**Search over biaxial strain in the (010) plane for a target minimum direct gap in BaSn2PbO6 (Pmm2)**

We asked at which biaxial strain in the (010) plane the minimum direct gap of BaSn2PbO6 (Pmm2) reaches 4.19 eV, to within 0.04 eV, and answered this with HSE06@PBE calculations in GPAW 26.7.0. The geometries entering these calculations come from a prior relaxation with r2SCAN. Only the settings -4.5, -3, -1.5 and 0 % are accessible in these calculations.

The search begins at 0 %, with a result of 3.41 eV. Because the first run was made at an extreme setting and its value came out too low, the search can move in one direction only. With −1.5 %, the result is 3.68 eV. A straight line through the last two runs reaches the target at about −4.3 %. The nearest available setting is −4.5 %, which gives 4.17 eV. That result lies within the tolerance, so the search stops after three runs.

Each run mentioned in the text appears in the table below, arranged in the order of calculation.

```
strain (%)  minimum direct gap (eV)
0                              3.41
−1.5                           3.68
−4.5                           4.17
```